We search for the volume per atom that brings the pressure of B (Pm-3m) to −21.1 GPa ± 2.0 GPa, using RPBE in VASP. The accessible settings are limited to 6.249, 6.521, 6.7, 7.336 and 7.608 Å³.

A first calculation at 7.336 Å³ returns −14.7 GPa. The search moves to 7.608 Å³, because the value is too high and a smaller volume means a higher pressure. The result there is −20.5 GPa. That matches the target of −21.1 GPa within the tolerance, and the search stops here.